Exercise: the biaxial strain in the (0001) plane that gives CuSe (P6_3/mmc) a chosen density

The density of CuSe (P6_3/mmc) is to reach 5.896 g/cm³, within 0.020 g/cm³, by a suitable choice of biaxial strain in the (0001) plane. Calculations with PBE in VASP 6.6.1 find it. The search is restricted to -1.5, 0, +1.5 and +3 %, since no other settings can be run.

A first run at 0 % yields 5.745 g/cm³.

Because stretching a crystal usually lowers its density, a result that is too low calls for -1.5 % next. It gives 5.884 g/cm³. This matches 5.896 g/cm³ within the tolerance, which ends the search.